### Finding the pressure that gives NaTaO3 (cubic perovskite) a wanted density

At which pressure does the density of NaTaO3 (cubic perovskite) reach 6.93 g/cm³, within 0.02 g/cm³? This is answered with LDA calculations in VASP 6.6.1. Possible runs are restricted to the settings 0, 4, 8 and 16 GPa.

At 16 GPa the result is 7.37 g/cm³.

Current value: too high. Because pressure raises the density, the search moves toward 4 GPa. Result: 7.04 g/cm³.

A linear estimate through the two latest runs points to about 0.0 GPa. Taking the nearest setting, 0 GPa, we obtain 6.92 g/cm³.

Since this lies within the tolerance, the setting is accepted and the search ends.